## Adjusting the share of Te replaced by S to obtain a chosen density for AlTe (rock salt)

To find the share of Te replaced by S at which AlTe (rock salt) has a density of 5.18 g/cm³, within 0.10 g/cm³, a series of r2SCAN-L calculations was run in VASP. Only the settings 0, 25, 50, 75 and 100 % were available for the runs.

A first calculation at 50 % returns 4.15 g/cm³.

As the result is too low and the direction of change is not yet known, we try 25 % next and obtain 4.69 g/cm³.

According to a straight line through the previous two runs, the target lies at about 2 %. At 0 %, the setting closest to this, the calculation gives 5.18 g/cm³.

This meets the target of 5.18 g/cm³ within the tolerance, so the search stops after three runs.